### Mean nearest-neighbour distance of ZrHfO4 (P-4m2) and the biaxial strain in the (001) plane required for a given value

Calculations with PBEsol in ABINIT are carried out at several values of the biaxial strain in the (001) plane until the mean nearest-neighbour distance of ZrHfO4 (P-4m2) lies within 0.002 Å of 2.087 Å. The available runs are limited to the settings -2, -1, 0, +1 and +2 %.

A first run at +1 % gives 2.077 Å. Given that stretching a crystal usually moves its atoms apart, a value that is too low points towards +2 %. The run at that setting gives 2.086 Å. That result lies within the tolerance, and the search is complete.